# Matching a required band gap within a set of crystals that contain sodium

Our goal is a crystal with a band gap of 3.19 eV, allowing 0.10 eV either way. There are 12 crystals that contain sodium to choose from, and each calculation, done with PBEsol in ABINIT, covers one of them.

We start from the formation energy of the candidates, which earlier calculations provide:

| candidate | formation energy (eV/atom) |
|---|---|
| NaLi3Nb4N8 (R-3m) | -1.01 |
| NaH2ClO (Cmcm) | -1.40 |
| NaLuHf2O6 (Pmm2) | -3.19 |
| Na2ScInO4 (P-3m1) | -2.04 |
| NaMg2 (Cmcm) | 0.09 |
| NaLiTa2O6 (Cmmm) | -2.70 |
| Na5Li3O4 (P-43m) | -1.35 |
| NaNbO3 (Pm) | -2.55 |
| NaCoO2 (Pmmn) | -1.21 |
| NaPbI3 (cubic perovskite) | -0.86 |
| KNaGa2O4 (P1) | -1.80 |
| BaNaZrNbO6 (F-43m) | -2.96 |

Among crystals that contain sodium, a higher formation energy has mostly gone with a smaller band gap in earlier results, which tells us where to look.

1. Our first calculation is for NaCoO2, and it gives a band gap of 0.00 eV.
2. This is too low, so a crystal with a lower formation energy is chosen next: BaNaZrNbO6, with a formation energy of -2.96 eV/atom. It gives 2.33 eV.
3. Since the result is too low, NaLuHf2O6 comes next. Its formation energy of -3.19 eV/atom is lower. The calculation gives 3.14 eV.

This crystal meets the target, and we have found it after three runs.